### TiOs (CsCl type): finding the share of Os replaced by Ru that gives a wanted mean nearest-neighbour distance

This entry tracks a search for the share of Os replaced by Ru that brings the mean nearest-neighbour distance of TiOs (CsCl type) to 2.6391 Å, within 0.0008 Å, using PBEsol calculations in VASP 6.6.1. Bear in mind that we can only look at 0, 33.3, 66.7 and 100 %, since those are the settings for which runs can be done here.

Starting from 100 %, the first result is 2.6351 Å. The first run sat at one end of the available settings and its value came out too low. That leaves only the settings on one side, so the next run uses 66.7 %, which gives 2.6393 Å. That meets the target within the tolerance, which ends the search after two runs.